Crystals of space group I422: looking for a chosen mean nearest-neighbour distance

Which of 11 crystals of space group I422 has a mean nearest-neighbour distance of 3.021 Å, within 0.040 Å? We calculate the mean nearest-neighbour distance one candidate at a time with PBE in VASP. The mean atomic mass of each candidate is known beforehand and is shown below.

\begin{tabular}{lr}
\hline
candidate & mean atomic mass (u) \\
\hline
In4CuAg & 105.12 \\
Al4CoPt & 60.32 \\
In4CuAu & 119.97 \\
Hf4ZnSi & 134.57 \\
Al4CuRu & 45.42 \\
Al4CuPt & 61.09 \\
Co10B4TeC & 48.26 \\
GaIn3Te4 & 115.57 \\
CaPbB4C4 & 33.86 \\
NiRhPb4 & 165.07 \\
PtRhPb4 & 187.80 \\
\hline
\end{tabular}

In earlier results for crystals of space group I422, the ones whose mean atomic mass is higher mostly have a mean nearest-neighbour distance that is larger, so the mean atomic mass is a useful guide here.

The search begins with Al4CoPt. Its mean nearest-neighbour distance is 2.554 Å.

Below the target. GaIn3Te4 has a higher mean atomic mass, 115.57 u, and gives 3.040 Å.

So this is the one, and no further candidates need checking.